Which of 13 crystals that contain yttrium has a maximum zone-centre phonon frequency without LO shift of 170.29 cm⁻¹, within 20.00 cm⁻¹? We calculated the maximum zone-centre phonon frequency without LO shift with PET-OMat-S in UPET, one candidate at a time. The bulk modulus of each candidate, known from earlier calculations, is listed in the following table.

```
candidate      structure  bulk modulus (GPa)
YP             rock salt                  82
YAl2         cubic Laves                  75
Y3Sc4N7             C2/m                 169
YB2               P6/mmm                 150
YIn2Ru3           P6/mmm                 129
Y2Sc2InN5            R3m                 167
YMgBiSb           P4/nmm                  45
YGaN2               P3m1                 121
YAs            rock salt                  74
SrYFe2O5          P4/mmm                 119
YScSi             I4/mmm                  70
Y2Fe3Ru3Si4         P2/m                 155
Y3VO6              P-62m                 107
```

Earlier results for crystals that contain yttrium show that those with a higher bulk modulus mostly have a higher maximum zone-centre phonon frequency without LO shift. This trend was used to guide the choice among the candidates. The first candidate, Y3Sc4N7, gives a maximum zone-centre phonon frequency without LO shift of 599.62 cm⁻¹. The value lies above the target. The next candidate, YAs, has a lower bulk modulus of 74 GPa and gives 164.52 cm⁻¹. This crystal thus satisfies the target of 170.29 cm⁻¹ within the tolerance and is the one sought.